**Crystals of space group Cm: search for a set minimum direct gap**

Which of 10 crystals of space group Cm had a minimum direct gap of 2.295 eV, to within 0.200 eV, was determined by calculating one candidate at a time with r2SCAN in VASP 6.6.1. The geometries used here came from an earlier relaxation with PBEsol.

Each candidate was listed with its mean atomic mass, which was known beforehand.

<table>
<tr><th>candidate</th><th>mean atomic mass (u)</th></tr>
<tr><td>MgHg3Te4</td><td>142.1</td></tr>
<tr><td>Ge4Te2SeS</td><td>82.1</td></tr>
<tr><td>Al7InN8</td><td>26.0</td></tr>
<tr><td>Sc4Ga3N7</td><td>34.8</td></tr>
<tr><td>Y3ScSi6N8O6</td><td>28.7</td></tr>
<tr><td>LuAl2InO6</td><td>44.0</td></tr>
<tr><td>Ga2PN</td><td>46.1</td></tr>
<tr><td>Ge2SnTe2Se</td><td>99.7</td></tr>
<tr><td>NaLaZr2O6</td><td>44.0</td></tr>
<tr><td>Y2AlGaO6</td><td>37.1</td></tr>
</table>

For crystals of space group Cm, earlier results showed that the minimum direct gap was mostly smaller where the mean atomic mass was higher. The search made use of this. The first candidate, Y3ScSi6N8O6, gave a minimum direct gap of 3.374 eV. This was too high, so a crystal with a higher mean atomic mass came next: Ga2PN, with 46.1 u. It gave 0.310 eV. A straight line through the last two results put the target at a mean atomic mass of about 34.8 u. Of the remaining candidates, Sc4Ga3N7 (34.8 u) came nearest and gave 1.964 eV. After three runs, the search was closed with no crystal found. The guiding rule and the earlier results placed the mean atomic mass of the wanted crystal between 28.7 u and 34.8 u. No candidate left to try lay in this interval. The nearest value obtained was 1.964 eV, for Sc4Ga3N7.